At which share of Si replaced by Ge does the lattice parameter a of Si (C2/m) come to 14.405 Å, within 0.030 Å? Calculations with r2SCAN, run in VASP 6.6.1, are used to answer this. Calculations are possible at 0, 37.5, 62.5, 75 and 100 % and at no other setting.

The first run is made at 62.5 %. Result: 14.203 Å.
The result falls short of the target. To learn the direction, a second run is made at 100 %. It gives 14.422 Å.
This result lies within the tolerance, so no further runs are needed. Total: two runs.
Interpolation between runs puts exactly 14.405 Å at about 97.1 %.